At which pressure does the density of SiC (P6_3mc) reach 3.34 g/cm³, within 0.01 g/cm³? To answer this, calculations with Tersoff in LAMMPS are run at several settings. A run is possible at each of 0, 3, 6 and 9 GPa, and these are the only settings we can use.

We begin at 0 GPa, where the calculation yields 3.21 g/cm³. The result up to this point is too low. It is known that pressure raises the density, so the setting has to be shifted accordingly, and with 3 GPa the calculation gives 3.26 g/cm³.

A straight line through the last two runs reaches the target at about 7.8 GPa. The nearest available setting is 9 GPa, and there the result is 3.34 g/cm³. This lies within the tolerance of the target, so the search ends here.